The aim of this search is to find which of 8 crystals of space group P3m1 has a band gap of 1.362 eV, within 0.060 eV. The band gap is calculated with PBEsol in Quantum ESPRESSO 7.5 for one candidate at a time. The following table collects the formation energy of every candidate, taken from earlier calculations.

```
candidate   formation energy (eV/atom)
Al2BSbAs2                       0.1082
YSc2Ga3N6                      -1.0284
AlGa7As8                       -0.3181
In2Co2Au                        0.1032
ScAlAs2                        -0.5719
Hf5NbAl2C4                     -0.8230
Ga2CO                          -0.4781
Ti3SnO8                        -2.5997
```

The choice was guided by a trend seen in earlier results for crystals of space group P3m1, namely that a higher formation energy mostly comes with a smaller band gap.

The first candidate is In2Co2Au, and its band gap comes out as 0.000 eV.

The value falls short of the target, and the search therefore moves to a lower formation energy. For Hf5NbAl2C4, with a formation energy of -0.8230 eV/atom, the result is 0.000 eV.

This is too low, so a crystal with a lower formation energy is tried next: YSc2Ga3N6, whose formation energy is -1.0284 eV/atom. It gives 0.707 eV.

As this is below the target, the next candidate is Ti3SnO8, whose formation energy of -2.5997 eV/atom is lower. Its calculation yields 3.581 eV.

Within the four runs that were made, no crystal reached the target. The remaining window for the formation energy, bounded by -2.5997 eV/atom below and -1.0284 eV/atom above, follows from the results and from the rule that directed the search, and none of the untried candidates lies inside it. The nearest value obtained was that of YSc2Ga3N6, 0.707 eV.